The question is at which volume per atom the pressure of W (bcc) comes to -11 GPa, within 1 GPa. It is settled by BLYP+D4 calculations run in VASP. The settings open to us are limited to 14.897, 15.214, 16.164, 16.482 and 16.798 Å³.

At 16.798 Å³ the result is -13 GPa.

Current result too low, and a smaller volume means a higher pressure, so the search moves to 16.164 Å³. Result: -2 GPa.

The results at 16.164 Å³ and 16.798 Å³ bracket the target. A run at 16.482 Å³, in between, gives -8 GPa.

The target of -11 GPa is bracketed by 16.482 Å³ and 16.798 Å³, adjacent settings whose results both fall outside the tolerance. The nearer one is 16.798 Å³ (-13 GPa). By straight-line interpolation the target would be reached at about 16.67 Å³.